At which pressure does the lattice parameter c of Zn2Cu4GeSnSe8 (C2) reach 7.9415 Å, within 0.0040 Å? We answer this with PBEsol calculations in VASP 6.6.1. The available settings are 0, 0.5, 1 and 1.5 GPa. No other settings can be run.

First run: 0 GPa, giving 7.9489 Å. So far the result is too high. We know that pressure usually shortens the lattice parameters. This points to 0.5 GPa, which gives 7.9305 Å. We found no setting within the tolerance. The target of 7.9415 Å lies between the values for 0 GPa and 0.5 GPa. Of these, 0 GPa is closer, at 7.9489 Å. Interpolating between the two gives roughly 0.20 GPa.